## Adjusting strain along [010] under uniaxial stress to reach a target mean nearest-neighbour distance for LuSbAs (C2)

PET-OMat-S calculations in UPET 0.3.1 are used to find the strain along [010] under uniaxial stress at which LuSbAs (C2) has a mean nearest-neighbour distance of 2.8577 Å, to within 0.0050 Å. Runs are limited to -3, -1.5, 0, +1.5 and +3 %.

Run 1 at 0 % yields 2.8156 Å. Current value: too low. It is known that stretching a crystal usually moves its atoms apart. This points to +3 % as the next setting, and it gives 2.8579 Å. Within tolerance at +3 % (2.8579 Å). Total: two runs. Interpolated, the setting for exactly 2.8577 Å is about +2.99 %.